## Share of I replaced by H as a control on the volume per atom of KI (rock salt)

Using AM05 in SIESTA 5.4.2, we look for the share of I replaced by H that brings the volume per atom of KI (rock salt) to 40.523 Å³, allowing a tolerance of 0.700 Å³. Calculations are available only at the following settings: 0, 25, 50, 75 and 100 %.

The first run, at 100 %, gives 23.112 Å³. With the extreme setting already giving too low a value, the search can only proceed in one direction. The next run therefore uses 50 %, and the value it gives is 38.667 Å³. The change was in the right direction but too small, so we go on to 25 % and obtain 42.406 Å³. It is not possible to reach 40.523 Å³ within the tolerance with the available settings. The two neighbouring settings 25 % and 50 % give results on either side of it, the closer being 50 % at 38.667 Å³. Taking a straight line between them, the target would correspond to about 38 %.